# Search among iron-doped crystals for a crystal with a prescribed substitution energy

Among 13 iron-doped crystals, one with a substitution energy of 2.329 eV, within 0.040 eV, was sought. The substitution energy was calculated for one candidate at a time with VASP at the PBE+D3(BJ) level. The distance to the site's neighbours of each candidate is known from earlier calculations and is listed below.

| candidate | crystal structure | defect | mean distance to neighbours (Å) |
|---|---|---|---|
| WMoSe2S2 | P-6m2 | Fe-doped, cell of 24 atoms | 2.3453 |
| WMoSe4 | P-6m2 | Fe-doped, cell of 24 atoms | 2.4549 |
| MoS2 | P6_3/mmc | Fe-doped, cell of 24 atoms | 2.3234 |
| GaInTe2 | P-6m2 | Fe-doped, cell of 32 atoms | 2.5303 |
| MoSe2 | P6_3/mmc | Fe-doped, cell of 24 atoms | 2.4541 |
| NbMoSe2S2 | P-6m2 | Fe-doped, cell of 24 atoms | 2.4307 |
| TaMoSe2S2 | P-6m2 | Fe-doped, cell of 24 atoms | 2.4311 |
| NbW2MoS8 | P-6m2 | Fe-doped, cell of 36 atoms | 2.3232 |
| VWS4 | P-6m2 | Fe-doped, cell of 24 atoms | 2.3219 |
| TiMoSeS3 | P3m1 | Fe-doped, cell of 24 atoms | 2.3064 |
| ZrNbMo2S8 | P3m1 | Fe-doped, cell of 36 atoms | 2.3324 |
| Mo2SeS3 | C2/m | Fe-doped, cell of 24 atoms | 2.3619 |
| WMo2S6 | Cm | Fe-doped, cell of 27 atoms | 2.2925 |

The selection is guided by earlier results for iron-doped crystals, in which a larger distance to the site's neighbours mostly went with a lower substitution energy. A first calculation for Fe-doped WMo2S6 gave 3.058 eV. Since the last result was too high, a candidate with a larger distance to the site's neighbours was taken. For Fe-doped NbMoSe2S2 (2.4307 Å), 1.905 eV was obtained. Drawing a straight line through the previous two results pointed to a distance to the site's neighbours of about 2.3799 Å. Among those left, Fe-doped Mo2SeS3 (2.3619 Å) was closest. Its result was 2.586 eV. The search was stopped after three runs. As follows from the results collected and the rule applied, the wanted crystal should have a distance to the site's neighbours between 2.3619 Å and 2.4307 Å. No candidate in this interval remains to be tried. Of the values obtained, 2.586 eV for Fe-doped Mo2SeS3 came closest to 2.329 eV.